A search was made for the biaxial strain in the (001) plane at which the band gap of WO3 (ReO3 type) equals 0.507 eV to within 0.004 eV, using PBE as implemented in GPAW. Calculations are available only at -1.5, -0.75, 0, +0.75 and +1.5 %, so the search is confined to these settings.

A first run at 0 % produces 0.588 eV. This is too high, and a single run does not show in which direction to move, so a second calculation is made at -1.5 %. It gives 0.590 eV. A step in the opposite direction, to +0.75 %, yields 0.546 eV. Continuing in the same direction, the calculation at +1.5 % gives 0.505 eV. That result falls within the tolerance, which brought the search to an end.

All runs mentioned in the preceding account are summarized below in their original order.

| strain (%) | band gap (eV) |
|---|---|
| 0 | 0.588 |
| -1.5 | 0.590 |
| 0.75 | 0.546 |
| 1.5 | 0.505 |